To find the share of As replaced by P giving GaIn5Sb3As3 (Pm) a density of 5.513 g/cm³ (tolerance 0.020 g/cm³), a series of PBEsol calculations was run in VASP. Permitted settings for the runs: 0, 33.3, 66.7 and 100 %.

A first calculation at 100 % yields 5.292 g/cm³. Because the first run was made at an end setting and gave a value below the target, the search can continue on one side only. The next run uses 66.7 % and gives 5.408 g/cm³. A straight line through the last two points meets the target at about 37 %, so the next run is at 33.3 %, the nearest available setting. It gives 5.514 g/cm³. This is within the tolerance, and the search ends.